The goal is a maximum zone-centre phonon frequency without LO shift of 520.76 cm⁻¹ for ZrZnAgC2 (I-4m2), within 4.00 cm⁻¹. The setting varied is the pressure. Calculations use MACE-MPA-0 in MACE 0.3.16. Only the settings 0, 1.5, 3 and 6 GPa are available for runs.

The starting setting is 0 GPa. The calculated value there is 475.71 cm⁻¹.

An extreme setting was used first. Its result is too low. This leaves the settings on one side only. The workflow selects 3 GPa from them and obtains 519.80 cm⁻¹. This meets the tolerance. The workflow ends the search.